Finding the biaxial strain in the (0001) plane that gives InGeTe3 (R-3) a target minimum direct gap

We look for the biaxial strain in the (0001) plane that brings the minimum direct gap of InGeTe3 (R-3) to 0.813 eV, with a tolerance of 0.030 eV. Each run uses r2SCAN+D3(BJ) in VASP 6.6.1. Only the settings -4.5, -3, -1.5 and 0 % are available for runs.

At 0 %, the first calculation yields 1.000 eV. The first value is too high, and the setting behind it already lies at the edge of the range. The remaining candidates all lie on one side, and -3 % comes next. It yields 0.598 eV. A linear estimate from the last two runs points to about -1.4 %. You take the closest setting, -1.5 %, and get 0.820 eV. With this result the search is complete.